**Screening crystals of three elements for a given band gap**

This section looks for a band gap of 4.29 eV, within 0.20 eV, among 11 crystals of three elements. We compute the band gap of each candidate separately, with GLLB-SC in GPAW 26.7.0. All structures were first relaxed with PBE. The calculations here used those structures.

The known mean atomic mass of the candidates is as follows.

| candidate | structure | mean atomic mass (u) |
|---|---|---|
| NbAlO4 | P-4m2 | 30.6 |
| ZnHgS2 | R3m | 82.5 |
| B4Sb3As | P-43m | 60.4 |
| MgTi2O5 | Cmcm | 25.0 |
| CaMgF4 | P4/mmm | 23.4 |
| Ba2ZrO4 | I4/mmm | 61.4 |
| MgCdS2 | P3m1 | 50.2 |
| Zn8SeS7 | Pm | 51.7 |
| Cd3Te2Se | P6_3mc | 111.9 |
| Ga8SbP7 | Cm | 56.0 |
| KBiO2 | R-3m | 70.0 |

Earlier results for crystals of three elements show that those with a higher mean atomic mass mostly have a smaller band gap. This guides the choice of candidate.

For Cd3Te2Se, the first candidate, the band gap is 0.83 eV. This is too low. So a crystal with a lower mean atomic mass is next: ZnHgS2, with a mean atomic mass of 82.5 u. It gives 1.14 eV. This lies below the target. We therefore try Ga8SbP7, whose mean atomic mass is lower, at 56.0 u. Its result is 0.68 eV. The calculation for Ga8SbP7 moved away from the target. So the rule based on the mean atomic mass does not always hold. The search proceeds. Since the result is too low, MgTi2O5 comes next. Its mean atomic mass of 25.0 u is lower. The calculation gives 4.92 eV. The last two results define a straight line. It meets the target at a mean atomic mass of about 29.6 u. NbAlO4, at 30.6 u, is nearest among those left. It yields 4.22 eV. The crystal matches the target within the tolerance. The search ends.